The search concerns KF (rock salt): which share of F replaced by H gives an effective hole mass of 1.118 mₑ, within 0.006 mₑ? It is carried out with PBEsol in Elk. The available settings are limited to 25, 50, 75 and 100 %.

The search begins at 50 %, which gives 1.130 mₑ.

The value is too high, and the direction to go is not yet clear. A second run at 100 % gives 1.043 mₑ.

A run at 75 % follows, between 50 % and 100 %, whose results enclose the target. It gives 1.114 mₑ.

With this, the target of 1.118 mₑ is matched within the tolerance. The search ends here.